At what pressure does the bulk modulus of SrS (rock salt) reach 64.83 GPa, within 2.00 GPa? We answer this with PBEsol calculations in Quantum ESPRESSO 7.5. The settings open to us are limited to 0, 2, 4, 6 and 8 GPa.

A first calculation at 0 GPa yields 53.34 GPa. The opening run used the end setting and fell short. Only one side of the range is left to try, so the next run uses 4 GPa, giving 70.05 GPa. The last two points, joined by a straight line, meet the target at about 2.8 GPa. We used 2 GPa, the nearest setting, which gives 61.84 GPa. The search ends without a match. The results for 2 GPa and 4 GPa, which are neighbours, bracket 64.83 GPa, yet both fall outside the tolerance. 2 GPa comes closest with 61.84 GPa. Linear interpolation puts the target at about 2.7 GPa.